The thickness of a film with (11-20) faces is adjusted until the ionisation energy of Al2CS (R3m) lies within 0.009 eV of 5.372 eV. Each run uses HSEsol as implemented in VASP. Structural relaxation preceded these calculations and was done with PBE. Runs could be carried out at 3.5, 6.9, 10.4 and 13.8 Å and at no other setting.

The search begins at 13.8 Å, which gives 5.279 eV.

The first run was made at an extreme setting. Its result was too low. This left only the settings on one side as candidates. The next choice was 6.9 Å, which gave 5.375 eV.

With this result, the target of 5.372 eV is met within the tolerance. The search is complete.